At which pressure does the lattice parameter a of BP (zinc blende) come to 4.39 Å, within 0.01 Å? Calculations with PBE, performed in Quantum ESPRESSO, are used to answer this. Calculations are available only at the following settings: 0, 5, 10 and 20 GPa.

The search begins at 0 GPa, which gives 4.55 Å. With the result too high, the next setting is chosen on the side indicated by physics: pressure usually shortens the lattice parameters. The run at 5 GPa returns 4.50 Å. The linear estimate based on the last two runs is approximately 16.0 GPa. The closest setting that can be used is 20 GPa, and it yields 4.39 Å. This satisfies the tolerance, and the search is concluded.

For reference, the complete set of runs is tabulated below in the sequence in which they were carried out.

| pressure (GPa) | a (Å) |
|---|---|
| 0 | 4.55 |
| 5 | 4.50 |
| 20 | 4.39 |